Task: among 15 films with (0001) faces, find one with a surface energy of 0.42 J/m² to within 0.08 J/m². Candidates are calculated one after another with PET-OMAD-S in UPET 0.3.1.

For a start, here is the mean nearest-neighbour distance of each candidate from earlier calculations.

<table>
<tr><th>candidate</th><th>crystal structure</th><th>film</th><th>mean nearest-neighbour distance (Å)</th></tr>
<tr><td>Ag(0001)</td><td>R-3m</td><td>4.7 Å</td><td>2.86</td></tr>
<tr><td>Mn(0001)</td><td>hcp</td><td>16.1 Å</td><td>2.39</td></tr>
<tr><td>K(0001)</td><td>hcp</td><td>3.9 Å</td><td>4.65</td></tr>
<tr><td>Al2O3(0001)</td><td>R-3c</td><td>6.5 Å</td><td>1.78</td></tr>
<tr><td>Zn3Cu(0001)</td><td>P6_3/mmc</td><td>8.6 Å</td><td>2.61</td></tr>
<tr><td>Mg3Au(0001)</td><td>P6_3/mmc</td><td>12.9 Å</td><td>2.74</td></tr>
<tr><td>ZnPd3(0001)</td><td>P6_3/mmc</td><td>4.5 Å</td><td>2.63</td></tr>
<tr><td>Al(0001)</td><td>P6_3/mmc</td><td>11.8 Å</td><td>2.83</td></tr>
<tr><td>ZrCu2P2(0001)</td><td>P-3m1</td><td>6.1 Å</td><td>2.30</td></tr>
<tr><td>Te(0001)</td><td>P3_121</td><td>9.9 Å</td><td>2.85</td></tr>
<tr><td>Pd(0001)</td><td>hcp</td><td>9.3 Å</td><td>2.72</td></tr>
<tr><td>Cu(0001)</td><td>P6_3/mmc</td><td>18.7 Å</td><td>2.51</td></tr>
<tr><td>In2S3(0001)</td><td>R-3c</td><td>11.9 Å</td><td>2.56</td></tr>
<tr><td>Ge3N4(0001)</td><td>P6_3/m</td><td>4.7 Å</td><td>1.78</td></tr>
<tr><td>MgNiO3(0001)</td><td>R-3</td><td>4.5 Å</td><td>1.87</td></tr>
</table>

For films with (0001) faces, past results show mean nearest-neighbour distance and surface energy mostly moving in opposite directions: a larger mean nearest-neighbour distance, a lower surface energy. That steers the search.

First candidate: K(0001), with a surface energy of 0.09 J/m². That falls short. Trying a smaller mean nearest-neighbour distance with Te(0001) (2.85 Å) gives 0.43 J/m². So this crystal is the one the search was after. Done after two runs.